# Matching a wanted band gap on the k-point mesh with one of the crystals of space group Cmcm

Suppose we need a band gap on the k-point mesh of 1.0 eV, within 0.1 eV, and have 11 crystals of space group Cmcm to choose from. Using PBE+U in VASP, we calculate the band gap on the k-point mesh of one candidate after another. Gaps under 0.1 eV are given as zero. We already have the mean atomic mass for all of them, as listed below.

| candidate | mean atomic mass (u) |
|---|---|
| Na3MnPtO4 | 42.6 |
| LiMn2O2F3 | 25.7 |
| Na3VCuO4 | 27.5 |
| NaVCoO4 | 28.1 |
| Rb3Co2O4 | 48.7 |
| NaZrNiF7 | 30.6 |
| La3CoPbO8 | 62.4 |
| Na4VHgO5 | 38.5 |
| Eu2Y3GaCo5 | 85.0 |
| BaGdCuTe3 | 123.5 |
| CsNaMnO3 | 43.1 |

For crystals of space group Cmcm, earlier results suggest that the band gap on the k-point mesh is mostly smaller when the mean atomic mass is higher. We let this guide the search.

First comes Na3MnPtO4: 1.6 eV. The result is above the target, so we move to a higher mean atomic mass. The crystal Rb3Co2O4, at 48.7 u, gives 1.0 eV. This crystal meets the target within the tolerance, and the search ends after two runs.